The question addressed here is at which biaxial strain in the (001) plane the mean nearest-neighbour distance of Cd2HgS3 (Imm2) reaches 2.522 Å, within 0.001 Å, and calculations with the unnamed code at the PBEsol level are used to answer it. It should be kept in mind that the available settings are limited to -2.25, -1.5, -0.75 and 0 %.

The first run, at -1.5 %, gives 2.519 Å.

The result so far was too low, and since stretching a crystal usually moves its atoms apart, the next run used -0.75 %, which gave 2.522 Å. This lies within the tolerance, and the search ended there.